Finding the share of Pt replaced by Ag that gives PtSi (Pnma) a wanted lattice parameter a

The aim is to find the share of Pt replaced by Ag at which PtSi (Pnma) has a lattice parameter a of 5.677 Å, to within 0.003 Å. Runs are made with PBE in VASP 6.6.1. Possible runs are restricted to the settings 0, 6.25, 12.5 and 25 %.

We start at 25 % and obtain 5.725 Å. First run: extreme setting, value too high. Only the settings on one side remain, so 6.25 % comes next. Result: 5.677 Å. That is close enough to the target 5.677 Å, and the search ends after two runs.